# How the biaxial strain in the (001) plane sets the density of AlCoCu2 (Immm)

To find the biaxial strain in the (001) plane for which the density of AlCoCu2 (Immm) equals 7.51 g/cm³ within 0.01 g/cm³, we run a series of PBEsol calculations in VASP. The calculations are limited to a fixed set of settings, namely -0.75, 0, +0.75 and +1.5 %.

The search begins at 0 %, with a result of 7.67 g/cm³. It is well established that stretching a crystal usually lowers its density. With the current value too high, the sensible next choice is +0.75 %, and it yields 7.59 g/cm³. From a linear estimate based on the last two runs, the target lies at about +1.50 %. Running at +1.5 %, the nearest available setting, yields 7.51 g/cm³. With the result inside the tolerance around the target of 7.51 g/cm³, the search is complete.

Here are all of the runs from this part, in the order in which they were made.

| strain (%) | density (g/cm³) |
|---|---|
| 0 | 7.67 |
| 0.75 | 7.59 |
| 1.5 | 7.51 |